## A wanted density among crystals of space group R3m: work so far

The task is to find, among 12 crystals of space group R3m, a crystal whose density is 2.95 g/cm³ to within 0.07 g/cm³. Each candidate is calculated separately using tblite with GFN1-xTB.

Here is the mean atomic mass of every candidate, known in advance.

| candidate | mean atomic mass (u) |
|---|---|
| Si4Ge4PbC | 62.21 |
| Al2Ga5As5P2 | 59.94 |
| AlIn6As2P5 | 72.90 |
| Si4Ge5Sn | 59.42 |
| Al4InP5 | 37.76 |
| Si6SnC | 37.40 |
| B4P3N | 18.77 |
| In5SbAs3P | 95.16 |
| AlGaAsP | 50.65 |
| GaInP2 | 61.62 |
| B5As2P2N | 27.98 |
| Ga3In4As2P5 | 69.51 |

I used a trend from earlier results for crystals of space group R3m. Those with a higher mean atomic mass mostly also have a higher density.

1. The first candidate is In5SbAs3P, with a density of 5.46 g/cm³.
2. Since the result is too high, I moved to B5As2P2N, whose mean atomic mass is lower at 27.98 u. The result is 4.12 g/cm³.
3. Above target, so the next candidate is B4P3N, with a lower mean atomic mass of 18.77 u. It gives 2.97 g/cm³.

This crystal meets the target of 2.95 g/cm³, and I stopped the search here.